Here 11 crystals that contain germanium are searched for a density of 8.4 g/cm³, within 0.2 g/cm³, with one candidate at a time calculated by PBE in Quantum ESPRESSO. Each candidate's mean atomic mass is known beforehand and appears in the table below.

<table>
<tr><th>candidate</th><th>mean atomic mass (u)</th></tr>
<tr><td>MgGeN2 (R3m)</td><td>31</td></tr>
<tr><td>YAl2Ge2 (P-3m1)</td><td>58</td></tr>
<tr><td>TaSiGe (I4mm)</td><td>94</td></tr>
<tr><td>Zr3SiGe2O12 (P2)</td><td>36</td></tr>
<tr><td>SiGe (rock salt)</td><td>50</td></tr>
<tr><td>SiGe7 (P-43m)</td><td>67</td></tr>
<tr><td>SiGeO4 (I4_1md)</td><td>27</td></tr>
<tr><td>GeSn (Fmmm)</td><td>96</td></tr>
<tr><td>Si3GeC4 (P3m1)</td><td>26</td></tr>
<tr><td>AuHg2PtGe2 (R-3m)</td><td>156</td></tr>
<tr><td>SiGeSn2C2N8 (Pm)</td><td>34</td></tr>
</table>

The choice is guided by earlier results for crystals that contain germanium: in these, a higher mean atomic mass mostly comes with a higher density.

1. Calculated first, Zr3SiGe2O12 gives 2.9 g/cm³.
2. Since the result is too low, the next candidate has a higher mean atomic mass. This is GeSn, at 96 u, and it gives 6.6 g/cm³.
3. Too low a result calls for a higher mean atomic mass, and AuHg2PtGe2, with 156 u, gives 11.7 g/cm³.

The search ends here without a suitable crystal. Its guiding rule, applied to the results obtained so far, points to a mean atomic mass between 96 u and 156 u, yet no remaining candidate lies in this interval. Closest was GeSn, with 6.6 g/cm³.